Search over biaxial strain in the (001) plane for a target volume per atom in SiGe (Pmna)

At which biaxial strain in the (001) plane does the volume per atom of SiGe (Pmna) come to 21.297 Å³, within 0.060 Å³? The question was answered with r2SCAN calculations carried out in GPAW 26.7.0. Runs are available at -3, -2, -1 and 0 % and at no other settings, which means the setting in question can only be one of these.

The first run, at -3 %, gives 20.636 Å³. It is known that stretching a crystal usually gives it more volume. With the current value too low, this pointed the search toward -1 %, and the run there gave 21.195 Å³. The change went the right way but fell short, and a run further along, at 0 %, yields 21.471 Å³. Here the search stops short of success: the target 21.297 Å³ lies between the results for -1 % and 0 %, with no setting in between, and neither result is within the tolerance. The closer one is -1 %, at 21.195 Å³, and linear interpolation suggests about -0.6 %.